The mean nearest-neighbour distance of MoP (WC type) should reach 2.4437 Å, within 0.0006 Å. The biaxial strain in the (0001) plane needed for this is found by PET-MAD-S 1.6 calculations in UPET. Runs can be made at -1.5, -1, -0.5 and 0 % and at no other settings.

A first run at −1 % gives 2.4476 Å.

The result so far is too high. The search continues on the side indicated by the fact that stretching a crystal usually moves its atoms apart, with −1.5 % giving 2.4438 Å.

This is within tolerance of the target, 2.4437 Å, and the search ends after two runs.